Searching crystals of space group I4_1/amd for a given minimum direct gap

Which of the 10 crystals of space group I4_1/amd has a minimum direct gap of 3.1 eV, give or take 0.1 eV? I checked one candidate at a time with PBEsol calculations in GPAW 26.7.0.

Earlier calculations already give the volume per atom of every candidate, listed below.

```
candidate	volume per atom (Å³)
InPO4	11.10
ZrSiO4	10.92
NaBiTe2	31.43
HfTiS4	21.69
NaAlS2	17.90
HfTiO4	12.09
YAsO4	13.07
HfTiSe4	25.15
BaCu2O2	16.23
CsReO4	21.16
```

Among crystals of space group I4_1/amd, a larger volume per atom has mostly gone with a smaller minimum direct gap in earlier results. That steered which candidate I picked next.

The first candidate was NaAlS2, and its minimum direct gap came out as 2.4 eV. To bring the value up, I chose BaCu2O2, with a smaller volume per atom of 16.23 Å³, and it gave 1.2 eV. Against the rule of thumb, BaCu2O2 took the result further from the target, which shows that the volume per atom isn't all that matters. Since the result was too low, I moved to a crystal with a smaller volume per atom, InPO4 (11.10 Å³), and got 3.1 eV. Since this is within the tolerance, this crystal is the answer, found after three runs.